We now ask which of 12 crystals of space group P-3m1 has a mean nearest-neighbour distance of 2.375 Å, within 0.040 Å, calculating the mean nearest-neighbour distance for one candidate at a time with optB88-vdW in VASP 6.6.1.

For each candidate the mean atomic mass is already known, as the following table shows.

| candidate | mean atomic mass (u) |
|---|---|
| CaAl2Ge2 | 47.86 |
| ZnPtGe2 | 101.43 |
| Li2InRhO4 | 36.95 |
| ZrNb2C3 | 52.18 |
| Li2ScRhO4 | 28.22 |
| Al3Pt2 | 94.22 |
| Ba2AgAuBi2 | 166.24 |
| HfCu2P2 | 73.51 |
| LiAg2 | 74.23 |
| ZnGa2Pt | 99.98 |
| CaBe2P2 | 24.01 |
| AlGaCu2O4 | 35.97 |

Within crystals of space group P-3m1, earlier results show that a larger mean nearest-neighbour distance is mostly found together with a higher mean atomic mass, and we let this guide the choice. The first candidate is ZnGa2Pt, and the calculation gives a mean nearest-neighbour distance of 2.593 Å. Since the result is too high, HfCu2P2 comes next. Its mean atomic mass of 73.51 u is lower. The calculation gives 2.390 Å. The result lies close enough to the target of 2.375 Å, and this crystal is therefore the one sought.